The objective was a band gap of 2.935 eV, within 0.100 eV, from one of 10 crystals of space group Cmcm that contain oxygen. Candidates were calculated one after another in VASP with PBE.

Values of formation energy for all candidates, taken from previous calculations, were as follows.

```
candidate  formation energy (eV/atom)
FeAsO4                          -1.15
SrCuO2                          -1.73
CaCuSeO                         -1.33
Y3TaO7                          -3.44
BiAsO4                          -1.27
CaFeSO                          -1.46
La3NbO7                         -3.34
SrBiBrO2                        -1.98
LiTaO3                          -2.58
TaInO4                          -2.22
```

The choice was guided by earlier results for crystals of space group Cmcm that contain oxygen, among which a higher formation energy mostly went with a smaller band gap.

The initial candidate, FeAsO4, yielded a band gap of 0.000 eV. To bring the value up, a lower formation energy was needed. LiTaO3, at -2.58 eV/atom, was calculated and returned 3.670 eV. A linear estimate from the last two results placed the target near a formation energy of -2.29 eV/atom. The closest remaining candidate, TaInO4 at -2.22 eV/atom, returned 2.925 eV. This crystal matched the requirement, and the search ended after three runs.